Question: at which biaxial strain in the (100) plane does the density of Ti2NbMoS8 (C2/m) reach 4.241 g/cm³, within 0.005 g/cm³? Calculations with GFN1-xTB in tblite answer it. Only the following settings are available: -1, -0.5, 0, +0.5 and +1 %.

Start at 0 %. Result: 4.287 g/cm³. Because stretching a crystal usually lowers its density and the current value is too high, the next setting to try is +0.5 %. This yields 4.266 g/cm³. Draw a straight line through the last two results. It meets the target at roughly +1.10 %. Next run: +1 %, giving 4.244 g/cm³. The tolerance is met. The search stops here.